Among 12 crystals that contain yttrium, one with a Debye temperature of 760 K (tolerance 20 K) is sought. Each candidate is calculated in turn with PET-OMAD-S in UPET. Known mean atomic mass of each candidate:

| candidate | structure | mean atomic mass (u) |
|---|---|---|
| YCu2Pb | Heusler | 105.80 |
| YAl2Si2 | P-3m1 | 39.81 |
| RbYS2 | R-3m | 59.62 |
| YSc3Sb4 | R-3m | 88.85 |
| Y4HfN5 | I4/m | 60.41 |
| LuYOs4Si4 | Cmmm | 113.71 |
| Y2AlInN4 | P2/m | 46.96 |
| YSc2N3 | I4/mmm | 36.81 |
| Y3ZrB8 | P6/mmm | 37.04 |
| La3YAl8 | P-4m2 | 60.12 |
| YSc2AlN4 | Pmmm | 32.73 |
| YAg | CsCl type | 98.39 |

In earlier results for crystals that contain yttrium, mean atomic masses and Debye temperatures mostly move in opposite directions, a higher mean atomic mass going with a lower Debye temperature. This guides the choice.

Y4HfN5 comes first and yields 600 K. The result is too low. YAl2Si2, with the lower mean atomic mass of 39.81 u, follows and gives 411 K. Against the rule of thumb, YAl2Si2 lands further from the target. Mean atomic mass alone does not decide, and the search goes on. Since the value is too low, we choose YSc2AlN4, whose mean atomic mass is lower at 32.73 u. The result is 778 K. This matches 760 K within the tolerance, so this crystal is the one looked for.